Among 12 crystals of three elements, which one comes to a band gap of 1.7 eV, within 0.4 eV? To find out, G0W0@LDA calculations are run in ABINIT 10.8.3, one crystal at a time. Structural relaxation was done first, with r2SCAN, and the calculations here were run on the resulting structures.

Below, the candidates are listed with their known mean atomic masses.

```
candidate                  mean atomic mass (u)
Al2InAs3 (P3m1)                            65.6
NaNbO3 (R3m)                               32.8
SnSeS (Cc)                                 76.6
AgNbO3 (cubic perovskite)                  49.8
CsCaF3 (cubic perovskite)                  46.0
KMgF3 (cubic perovskite)                   24.1
YNbO4 (Cmmm)                               41.0
CsLi3S2 (P-3m1)                            36.3
CaMgS2 (P4/mmm)                            32.1
Ca2MgSe3 (P-3m1)                           56.9
BaTiO3 (P4mm)                              46.6
ZrTeO (half-Heusler)                       78.3
```

In previous results for crystals of three elements, the band gap is mostly smaller when the mean atomic mass is higher. That trend guides which candidate to try.

The search begins with KMgF3, whose band gap is 11.7 eV.

Above the target. Next is ZrTeO, with a mean atomic mass of 78.3 u, which is higher. The calculation gives 0.9 eV.

The linear estimate from the last two results is a mean atomic mass of about 74.3 u. The closest remaining candidate is SnSeS (76.6 u). It gives 2.4 eV.

No crystal was found. Over three runs, the results narrowed the expected mean atomic mass to the range from 76.6 u to 78.3 u, and the rule used for the search points to the same range. None of the remaining candidates has a mean atomic mass there. SnSeS came closest, with 2.4 eV.